Using PET-OMat-S in UPET, we calculate the mean nearest-neighbour distance of MnCo2Pd (P4mm) at several settings of the strain along [110] under uniaxial stress, looking for the one that gives 2.500 Å within 0.001 Å. Runs are available at 0, +1, +2 and +3 % and at no other settings.

To begin, we try 0 %. The result is 2.507 Å. The value from the first run, made at the end of the range, is too high. The remaining settings all lie on one side, so +2 % comes next. It yields 2.495 Å. Drawing a straight line through the last two results, we expect the target near +1.2 %. We run at +1 %, the closest setting we can use, and get 2.500 Å. This is within the tolerance of the target, so the search ends here after three runs.